**Longitudinal speed of sound of crystals that contain gallium: search for a target value**

This section searches 11 crystals that contain gallium for a longitudinal speed of sound of 7.5 km/s, within 0.2 km/s. Calculations are done individually with MACE, using MACE-MPA-0+D3(BJ). Values of volume per atom for each candidate, from earlier calculations, are listed below.

| candidate | volume per atom (Å³) |
|---|---|
| Al5GaN6 (P31m) | 10.6 |
| LuAl2GaO6 (Cm) | 11.2 |
| Al5GaAs4P2 (Cm) | 21.8 |
| AlGaIn3N5 (R3m) | 13.7 |
| ZnAlGaO4 (Imma) | 10.1 |
| Y2Al3GaN6 (Cm) | 12.8 |
| ScGa3O6 (R3) | 10.3 |
| Ga2In2Sb3As (Pmm2) | 30.1 |
| Sc8Al2GaInN12 (P-1) | 10.7 |
| Al3GaSbAs3 (R3m) | 24.1 |
| GdGa3O6 (R3) | 10.9 |

In earlier results for crystals that contain gallium, volume per atom and longitudinal speed of sound mostly change in opposite directions. Candidates are chosen accordingly.

Starting with LuAl2GaO6, the result is 6.6 km/s. The result falls short of the target. The next candidate has a smaller volume per atom: ScGa3O6 (10.3 Å³), which gives 7.2 km/s. Below target. Next is ZnAlGaO4, with a smaller volume per atom (10.1 Å³). Result: 7.5 km/s. With this result the target of 7.5 km/s is met. This is the crystal sought.